At what pressure does the maximum zone-centre phonon frequency without LO shift of Rb5ICl4 (P4/mmm) reach 176.05 cm⁻¹, to within 1.00 cm⁻¹? In this example we answer that question with PBE calculations in GPAW 26.7.0. Only the following settings are available for the runs: 0, 0.5, 1 and 1.5 GPa.

Starting at 0 GPa, we obtain 155.03 cm⁻¹. As the first run was made at an end of the range and fell short, there is just one direction left to explore. Trying 0.5 GPa gives 161.98 cm⁻¹.

A linear estimate from the last two runs points to about 1.51 GPa. The nearest setting we can use is 1.5 GPa, and it gives 175.68 cm⁻¹. This is near enough to 176.05 cm⁻¹, so we stop after three runs.